Calculations with MS0 in VASP were used to find the shear strain between [110] and [001] that brought the minimum direct gap of WO3 (ReO3 type) to 1.801 eV, within 0.007 eV. Settings available for the runs: 0, +1.5, +3 and +4.5 %. Nothing in between could be run.

The series began at 0 %, with a result of 1.881 eV. The result of the first run, made at an end of the range of settings, was too high. That left only the settings on one side. +1.5 % was tried next and gave 1.843 eV.

From a straight line through the last two points, the target lay at about +3.2 %. At +3 %, the nearest available setting, the result was 1.797 eV. This result was close enough to the target of 1.801 eV, within the tolerance, and the search was finished.